Here the target is a density of 5.15 g/cm³, within 0.10 g/cm³. There are 16 crystals of space group I-4 to choose from. We work through them one at a time with PBEsol in Quantum ESPRESSO.

For each candidate we already have the mean atomic mass:

| candidate | mean atomic mass (u) |
|---|---|
| VAg4O4 | 60.7 |
| LiGeBSe4 | 58.0 |
| AlInCu2S4 | 49.6 |
| CdCu2GeSe4 | 78.5 |
| GaInCu2Te4 | 102.8 |
| ScZnCdCuS4 | 51.8 |
| BaWMoPbO8 | 62.7 |
| AlGaInBiSb4 | 113.4 |
| GaCu2BSe4 | 65.4 |
| Si5PbN8 | 32.8 |
| LiIn2AgSe4 | 82.5 |
| BAsO4 | 25.0 |
| BaSrW2O8 | 60.1 |
| ZnSO4 | 26.9 |
| AlCdSbS4 | 55.6 |
| InTlCu2Se4 | 95.3 |

Earlier work on crystals of space group I-4 helps here. In those crystals, the density mostly rises as the mean atomic mass rises. So we pick candidates accordingly.

InTlCu2Se4 comes first. Its density is 6.45 g/cm³.

The result is above the target. We move to GaCu2BSe4, with a lower mean atomic mass of 65.4 u. Its result is 5.75 g/cm³.

A straight line through the last two results puts the target at a mean atomic mass of about 39.8 u. Of the candidates left, Si5PbN8 comes nearest, at 32.8 u, and it gave 5.10 g/cm³.

The search ends here. This crystal is the one.